The share of S replaced by Te at which the density of GeS (rock salt) attains 5.7 g/cm³, to within 0.1 g/cm³, is to be determined. For this purpose, calculations are carried out with PBE using CP2K. The settings open to calculation are restricted to 0, 25, 50, 75 and 100 %.

The starting point is 50 %, for which 5.2 g/cm³ is found. The result lies below the target, and one run does not indicate the direction of change. A second run is therefore made at 100 %, giving 6.1 g/cm³. If the last two runs are joined by a straight line, the target is reached at about 78 %. The nearest setting that can be used is 75 %, where the value is 5.7 g/cm³. The deviation from the target of 5.7 g/cm³ is within the tolerance, so the search stops here, after three runs in all.